Calculations with MACE-MPA-0 in MACE are used to find, among 9 crystals of 5 elements, one with a mean nearest-neighbour distance of 2.1880 Å within 0.0300 Å. Each calculation treats a single candidate.

The table below gives the known mean atomic mass of every candidate.

```
candidate,structure,mean atomic mass (u)
Ba4ZrHfTi2O12,I4/mmm,55.3
Li3GaMo2As2O14,P-1,29.8
Co2Ni4PtIrSi8,Cm,60.3
Ba3SrTaNbSe9,P3m1,98.9
MgAlGa3CdO8,R3m,35.8
Mg5ZnTeSe3S2,Pm,51.3
Mg2AlInP2O10,P2_1,25.8
TaNb2VC2N2,Pm,58.7
Zn2Cd2GeSnO8,Pmm2,48.2
```

For crystals of 5 elements, previous calculations indicate that the mean nearest-neighbour distance is mostly larger where the mean atomic mass is higher. The candidates are selected on this basis.

The first candidate is Mg2AlInP2O10, whose mean nearest-neighbour distance comes out as 1.6752 Å.

Too low a result calls for a higher mean atomic mass. The candidate TaNb2VC2N2, at 58.7 u, gives 2.1961 Å.

With this result the search among the crystals is complete, after two runs.